**Selecting a candidate by band gap from crystals that contain scandium**

Target: a band gap of 2.6 eV, within 0.1 eV, among 10 crystals that contain scandium. Each candidate is calculated in turn with PBEsol in GPAW. The table below lists the formation energy of each candidate, taken from earlier calculations.

| candidate | structure | formation energy (eV/atom) |
|---|---|---|
| ScInSe3 | P6_3/mmc | −0.948 |
| Sc2Zn2CdPd | Amm2 | −0.468 |
| ScTaSn2O6 | Fm-3m | −2.292 |
| ScTa3O9 | Pnma | −2.988 |
| La2Y2ScAl3O12 | P-4 | −3.395 |
| BaSc2ZrO6 | Pmc2_1 | −3.370 |
| Sc3AlN4 | C2/m | −1.811 |
| LaScHf2O7 | C2 | −3.425 |
| Sc2Nb2Al3GaSb4 | Cm | −0.329 |
| NaScTi2O6 | Fm-3m | −2.737 |

Among crystals that contain scandium, a higher formation energy has mostly gone with a smaller band gap in earlier results, and the search uses this as a guide. Run 1: BaSc2ZrO6, with 3.2 eV. The value is above target. A higher formation energy should help, so NaScTi2O6 (formation energy −2.737 eV/atom) was run next and gives 1.2 eV. On a linear estimate, the target corresponds to a formation energy of about −3.180 eV/atom. Running ScTa3O9, the closest remaining candidate at −2.988 eV/atom, gives 2.7 eV. Target of 2.6 eV met. This crystal is the one the search was after.